Goal: find the biaxial strain in the (110) plane at which Ce3In (Cu3Au type) has a density of 8.68 g/cm³ (±0.01 g/cm³). All runs used PBEsol in VASP 6.6.1. Runs are only available at -0.75, 0, +0.75 and +1.5 %.

At 0 % the result is 8.59 g/cm³. Since stretching a crystal usually lowers its density and the value so far is too low, -0.75 % is the next setting to try. It gives 8.68 g/cm³. That is within the tolerance, so the search stops here.